A target mean nearest-neighbour distance among crystals that contain magnesium

Among 13 crystals that contain magnesium, one with a mean nearest-neighbour distance of 2.7336 Å is sought, within 0.0300 Å. The mean nearest-neighbour distance comes from optB88-vdW runs in CP2K 2026.2, one candidate after the other.

For every candidate the mean atomic mass is known in advance:

```
candidate  structure  mean atomic mass (u)
NaLiMg2F6       Amm2                  19.3
MgCdS2         I-42d                  50.2
MgZnSe2          R3m                  61.9
MgO           P4/mmm                  20.2
MgSe       rock salt                  51.6
MgZn3Se4       Pm-3m                  67.0
MgTe        P4_2/mnm                  76.0
MgGaAgPt       F-43m                  99.2
Mg4As2Se       P-6m2                  46.6
MgAg       CsCl type                  66.1
MgB2          P6/mmm                  15.3
MgZn3Te4        P3m1                  91.4
MgAg2           C2/m                  80.0
```

Earlier results for crystals that contain magnesium suggest that a higher mean atomic mass usually comes with a larger mean nearest-neighbour distance. The search uses this.

The first candidate is MgAg2, with a mean nearest-neighbour distance of 2.8945 Å. That is too high, so the next candidate has a lower mean atomic mass: MgZn3Se4, at 67.0 u. It gives 2.7214 Å. The result lies within the tolerance, so this is the crystal being sought.